Calculations with LDA in GPAW 26.7.0 with local orbitals are performed on one candidate at a time to find which of 9 crystals of space group P3m1 has a density of states near the Fermi level of 0.27 states/eV per atom, within 0.01 states/eV per atom. Prior to these calculations, the structures were relaxed with rev-vdW-DF2.

Each candidate's mean atomic mass, already known, is given in the table below.

| candidate | mean atomic mass (u) |
|---|---|
| TiVPtSe6 | 85.30 |
| Si2Ge2SnC | 55.36 |
| ZrVPtSe6 | 90.12 |
| SnTeS | 92.79 |
| HfVPtSe6 | 99.82 |
| VWSe2S2 | 76.14 |
| ScGe2AsO5 | 38.35 |
| HfReTe4 | 145.85 |
| NbWTeSe3 | 106.88 |

The choice of candidates was guided by earlier results for crystals of space group P3m1, according to which those with a higher mean atomic mass mostly show a higher density of states near the Fermi level.

The search is begun with ZrVPtSe6, giving 0.40 states/eV per atom.

The value is too high, and Si2Ge2SnC, having a lower mean atomic mass of 55.36 u, is therefore examined. It gives 0.27 states/eV per atom.

The target of 0.27 states/eV per atom is reached within the tolerance, and the search was completed after two runs with this crystal.